We seek the strain along [0001] under uniaxial stress for which the density of CoPd (R-3m) equals 10.19 g/cm³ within 0.01 g/cm³. The calculations are done with PET-OMat-S using UPET 0.3.1. The set of possible settings was limited to 0, +0.75, +1.5 and +2.25 %.

The first run, at 0 %, gives 10.27 g/cm³.
The value obtained so far is too high. Since stretching a crystal usually lowers its density, the search moves to +1.5 %. This run gives 10.19 g/cm³.
The tolerance is met, and the search stops after two runs.